Target: a mean nearest-neighbour distance of 2.2338 Å for Ti2CS (P6_3/mmc), within 0.0020 Å. Calculations with PBEsol in ABINIT 10.8.3 search over biaxial strain in the (0001) plane. Runs can be made at -2, -1, 0, +1 and +2 % and at no other settings.

Run one: 0 %, with 2.2243 Å.

Because stretching a crystal usually moves its atoms apart, a value that is too low points to +1 %. That setting gives 2.2348 Å. That is close enough to 2.2338 Å, within tolerance, so no further run is made.